Question: which of 12 crystals that contain indium reaches a band gap of 2.22 eV, within 0.10 eV? Candidates are taken one by one and calculated with mBJ in VASP 6.6.1. These values rest on structures relaxed earlier with PBEsol. The table below gives the known mean atomic mass of each candidate.

```
candidate           mean atomic mass (u)
Ga3In3Sb3AsP2 (Pm)                    88
Al2GaIn4As7 (C2)                      79
Al2In2SbP3 (Cmm2)                     62
InGaZnO4 (R3m)                        45
GaIn2BiO6 (R3)                        60
AlInAs2 (R3m)                         73
ScIn5N6 (Cm)                          59
AlGaIn2P4 (R3m)                       56
AlInP2 (P3m1)                         51
Ga3In3Sb3As2P (Pm)                    92
LuGa2InO6 (R3)                        53
In2Cd3O6 (R3m)                        60
```

Among crystals that contain indium, a higher mean atomic mass has mostly gone with a smaller band gap in earlier results. The search uses this to pick candidates.

For Al2GaIn4As7, the first candidate, the result is 1.27 eV. That is below the target, so the next candidate has a lower mean atomic mass: AlInAs2, at 73 u. It gives 1.42 eV. Too low, so a lower mean atomic mass is wanted next. Al2In2SbP3, with 62 u, gives 1.05 eV. Contrary to the rule of thumb, Al2In2SbP3 lands further from the target. The mean atomic mass is clearly not all that counts. We continue. Since the value lies below the target, we take InGaZnO4, whose mean atomic mass is lower at 45 u. Its result is 2.87 eV. The linear estimate from the last two results is a mean atomic mass of about 51 u. The closest remaining candidate is AlInP2 (51 u). It gives 2.21 eV. That matches the target 2.22 eV within the tolerance, and the search ends after five runs.